Finding the biaxial strain in the (110) plane at which GaAlN2 (P-4m2) reaches a target minimum direct gap

At what biaxial strain in the (110) plane is the minimum direct gap of GaAlN2 (P-4m2) 4.13 eV, to within 0.02 eV? We find out with G0W0@PBE calculations in ABINIT 10.8.3. These calculations use structures relaxed earlier with PBEsol. Runs are possible only at -1.5, 0, +1.5 and +3 %.

We start at 0 % and get 4.06 eV.
That is too low. One run does not show which way to go, so a second run follows at +1.5 %. It gives 3.85 eV.
The change goes the wrong way. On the other side, at -1.5 %, the value is 4.13 eV.
That is within the tolerance. The search ends after three runs.

This table collects the runs described above and keeps their original order.

```json
[
  {"strain (%)": 0, "minimum direct gap (eV)": 4.06},
  {"strain (%)": 1.5, "minimum direct gap (eV)": 3.85},
  {"strain (%)": -1.5, "minimum direct gap (eV)": 4.13}
]
```